I wanted to know at which biaxial strain in its plane the electron affinity of Si3H (single layer) reaches 3.47 eV, within 0.02 eV. I answered this with calculations using BLYP in Quantum ESPRESSO. Only the settings -2, -1, 0, +1 and +2 % are open to calculation here.

The first run, at 0 %, gives 3.40 eV. The value is too low. With a single run the direction is not yet clear, so I tried −1 % next, which gives 3.32 eV. A straight line through the two latest runs points to about +0.9 %. The nearest available setting is +1 %, where I obtained 3.46 eV. With this result the search is finished, after three runs in total.